The aim was to find the biaxial strain in the (100) plane at which the band gap of Si3Ge3N8 (Pm) reached 2.60 eV, within 0.03 eV. This was done with PBE calculations in GPAW 26.7.0. Runs were possible at -2.4, -1.2, 0, +1.2 and +2.4 % and at no intermediate or further settings.

A first run was made at 0 % and gave 2.97 eV.

The value was too high. Since one run alone did not show which way to go, a second run followed at +1.2 %, giving 2.81 eV.

A linear estimate from the last two runs put the target at about +2.8 %, so the next run was made at the nearest available setting, +2.4 %. It gave 2.61 eV.

This was within the tolerance, and the search ended there.

All runs described above are listed below in the order in which they were carried out.

```
strain (%)  band gap (eV)
0                    2.97
1.2                  2.81
2.4                  2.61
```